Finding the pressure that gives K3LiO2 (Pn-3m) a chosen change in volume per atom

Using PBEsol in Quantum ESPRESSO, we search for the pressure at which the change in volume per atom of K3LiO2 (Pn-3m) comes to −18.91 %, allowing a deviation of 0.70 %. We can run the calculation only at 4, 8, 12 and 16 GPa.

At 8 GPa, the starting point, the calculation yields −14.57 %. The result lies above the target. Since a single run does not show the direction, we try 12 GPa next and obtain −18.97 %. With this value inside the tolerance, the search stops. It takes two runs in all.